We sought the share of C replaced by Si at which the Young's modulus of C (diamond) reaches 160.82 GPa within 4.00 GPa, using PBEsol calculations in GPAW. Calculations are available only at the following settings: 0, 12.5, 50, 87.5 and 100 %.

The search started at 87.5 % with a result of 172.69 GPa. As the result lies above the target and a single run does not indicate which way to proceed, we tried 50 %, which gives 435.42 GPa.

Since the last step increased the deviation, we turned to the other side, at 100 %, which gives 150.80 GPa. Although the target of 160.82 GPa is bracketed by the results at the adjacent settings 87.5 % and 100 %, neither result lies within the tolerance. Of the two, 100 % comes closest, giving 150.80 GPa. Interpolating linearly between them places the target near 94 %.